Here we search for the share of V replaced by Nb that gives VB2 (P6/mmm) a density of 7.023 g/cm³, within 0.090 g/cm³. Each run is a calculation with PBEsol in GPAW. The available settings are 0, 33.3, 66.7 and 100 %, and runs can only be done at these values.

Our first run is at 33.3 %. It gives 5.816 g/cm³. That is too low, and one run alone does not tell us which way to go, so we make a second run at 66.7 %. It gives 6.406 g/cm³. Since the last step helped but fell short, the next run goes further, to 100 %. It gives 6.986 g/cm³. This falls within the tolerance, so the search is finished.